The search is for a crystal among 11 crystals that contain phosphorus whose bulk modulus is 91.4 GPa within 3.0 GPa. Calculations with PET-OMAD-S in UPET 0.3.1 are done for one candidate at a time. For each candidate, volume per atom is already known from earlier calculations and is listed here:

```
candidate	volume per atom (Å³)
Al2AsP (Ima2)	21.6
AlGa2In3P6 (P31m)	22.8
Al6GaBP8 (P-42m)	19.1
ZnSiAsP (P3m1)	20.3
NbAsP (Cm)	16.7
Mg3PN (Pnma)	14.4
Ta2AsP (Imm2)	16.3
Ga4PN3 (P-43m)	13.3
Al6Sb2As3P (Cm)	24.3
Sb2PS2 (C2/m)	22.3
In6SbAs3P2 (Cm)	28.2
```

The choice was guided by a trend seen in earlier results for crystals that contain phosphorus: a larger volume per atom mostly comes with a lower bulk modulus. Starting with Ta2AsP, a value of 191.3 GPa is found. The value is too high. A candidate with a larger volume per atom, Al6Sb2As3P at 24.3 Å³, was calculated next and yields 62.6 GPa. From a straight line through the two most recent results, a volume per atom of about 22.5 Å³ is expected to meet the target. Sb2PS2, with 22.3 Å³, is nearest among those left and yields 36.2 GPa. For Sb2PS2, the result went the wrong way despite its volume per atom. Other factors besides volume per atom clearly play a part, so further candidates are calculated. To bring the result up, NbAsP was tried, having a smaller volume per atom of 16.7 Å³. It gives 134.5 GPa. A linear estimate from the last two results places the target near a volume per atom of 19.2 Å³. The closest remaining candidate is Al6GaBP8, at 19.1 Å³, which gives 88.6 GPa. With the target of 91.4 GPa matched within tolerance, the search ends at this crystal after five runs.